We have 10 films that contain silver. We want one with an ionisation energy of 6.71 eV, give or take 0.04 eV. Each candidate is calculated in turn with PBEsol in GPAW 26.7.0. The band gap of every candidate is known from earlier calculations. Here they are.

| candidate | crystal structure | film | band gap (eV) |
|---|---|---|---|
| AgBi2S3Cl(010) | P2_1/m | 6.0 Å | 1.0 |
| AgBiSCl2(100) | Cmcm | 8.0 Å | 1.6 |
| BaAgAs(11-20) | P6_3/mmc | 9.1 Å | 0.4 |
| AlAgO2(11-20) | R-3m | 4.3 Å | 1.5 |
| InAgSeS(11-20) | R3m | 3.8 Å | 2.5 |
| Ag3IBr2(110) | I4/mmm | 8.7 Å | 0.8 |
| AlAgSeS(010) | Cc | 12.2 Å | 1.7 |
| Ag3PS4(100) | Pmn2_1 | 3.8 Å | 1.8 |
| LaAgF4(11-20) | R-3m | 4.1 Å | 3.7 |
| KAgBr2(10-10) | P-3m1 | 3.7 Å | 2.3 |

We know something from earlier results. In films that contain silver, the ionisation energy is mostly higher when the band gap is larger. The search uses this.

Starting with BaAgAs(11-20), we obtain 3.41 eV. We are below the target. We pick a crystal with a larger band gap. That is LaAgF4(11-20), with 3.7 eV, and it gives 6.73 eV. This is the crystal we wanted. No further candidates are needed.